Goal: find the biaxial strain in the (0001) plane at which Zn4TeSe2S (P3m1) has a mean nearest-neighbour distance of 2.4338 Å within 0.0020 Å, using PET-OMAD-S calculations in UPET. Runs are possible only at -2, -1, 0, +1 and +2 %.

Starting at -1 % yields 2.4119 Å. So far the result is too low. Because stretching a crystal usually moves its atoms apart, the search turns to 0 %. The run there gives 2.4203 Å. From the last two results, a straight line suggests roughly +1.6 %. The nearest choice is +2 %, which gives 2.4351 Å. The target of 2.4338 Å is met within the tolerance, and the search is complete after three runs.